### Which of the crystals that contain tellurium has the wanted band gap

Out of 11 crystals that contain tellurium, we want the one with a band gap of 1.58 eV, within 0.10 eV. Calculations use G0W0@r2SCAN in VASP and treat one candidate at a time. Keep in mind that the geometries come from an HSE06 relaxation carried out beforehand. Below is the mean atomic mass of each candidate, known before the search starts.

<table>
<tr><th>candidate</th><th>mean atomic mass (u)</th></tr>
<tr><td>Ba5TeSe4 (I4/m)</td><td>113.0</td></tr>
<tr><td>AlCuTe2 (P-4m2)</td><td>86.4</td></tr>
<tr><td>Mg4Te3S (Cm)</td><td>64.0</td></tr>
<tr><td>AlCuTe2 (I-42d)</td><td>86.4</td></tr>
<tr><td>Mg4TeS3 (Cm)</td><td>40.1</td></tr>
<tr><td>Mg2TeS (Cm)</td><td>52.1</td></tr>
<tr><td>ZnTe (P6_422)</td><td>96.5</td></tr>
<tr><td>GePb3Te4 (R3m)</td><td>150.6</td></tr>
<tr><td>AlCuTe2 (Pmn2_1)</td><td>86.4</td></tr>
<tr><td>In2Ag2TeSe3 (C2)</td><td>101.2</td></tr>
<tr><td>ZnTe (P6_3mc)</td><td>96.5</td></tr>
</table>

Among crystals that contain tellurium, a higher mean atomic mass has so far mostly gone with a smaller band gap. This guides the choice of the next candidate. We start with Mg4TeS3 and obtain 3.60 eV. That is too high, so the next candidate has a higher mean atomic mass: ZnTe (P6_422), with 96.5 u. It gives 1.40 eV. The result is below target, so AlCuTe2 (P-4m2), with a lower mean atomic mass of 86.4 u, is next. It gives 1.54 eV. We have found the crystal we were looking for, after three runs.